# Finding the biaxial strain in the (001) plane at which Y2TeO2 (I4/mmm) reaches a target volume per atom

At which biaxial strain in the (001) plane does the volume per atom of Y2TeO2 (I4/mmm) reach 18.46 Å³, within 0.05 Å³? We answer this with PBEsol calculations in VASP. The choice is limited to -1, 0, +1 and +2 %. A run at a setting in between is not possible.

We begin with 0 % and obtain 18.61 Å³. With the value too high, and knowing that stretching a crystal usually gives it more volume, we choose -1 %. This run gives 18.36 Å³. We end with the pair -1 % and 0 %. They are neighbours, and their results lie on either side of 18.46 Å³. Neither is within the tolerance. The closer one is -1 %, at 18.36 Å³. Along a straight line between the two results, the target would be reached at about -0.6 %.